Among 10 crystals of space group P3m1, I searched for one whose minimum direct gap is 2.126 eV to within 0.100 eV. Each candidate was calculated separately with PBE in SIESTA 5.4.2. Before these calculations, I relaxed all structures with PBEsol. Below, each candidate is shown with its mean atomic mass, known in advance.

| candidate | mean atomic mass (u) |
|---|---|
| La2YScO6 | 51 |
| AlIn3N4 | 53 |
| La2YAlO6 | 49 |
| LaScO3 | 46 |
| NaAgBrCl | 62 |
| YAl3Ga2N6 | 33 |
| LuCuS2 | 76 |
| Mg3BeO4 | 18 |
| Zn5CdTe5Se | 96 |
| NaAg2IBr2 | 88 |

Earlier results for crystals of space group P3m1 link the two properties: a higher mean atomic mass mostly means a smaller minimum direct gap. I pick the candidate accordingly.

I began with Zn5CdTe5Se, whose minimum direct gap I calculated as 0.651 eV. To bring the value up, I picked LuCuS2, with a lower mean atomic mass (76 u), and got 2.089 eV. With this result inside the tolerance, I have found the crystal, after two runs.